**Locating the biaxial strain in the (001) plane at which SiGeO4 (Cmmm) attains a given minimum direct gap**

Using VASP 6.6.1 with SCAN, we determine the biaxial strain in the (001) plane at which the minimum direct gap of SiGeO4 (Cmmm) comes to 3.72 eV, allowing a tolerance of 0.03 eV. Prior to these calculations, the structures were relaxed with PBEsol. Runs are limited to -2, -1, 0, +1 and +2 %, and no intermediate settings are available.

At +1 %, the starting point, the result is 3.44 eV. The value falls short of the target. Since one run alone does not indicate the direction, we try -1 % next and obtain 3.72 eV. With this, the target of 3.72 eV is met within the tolerance, and the search stops here.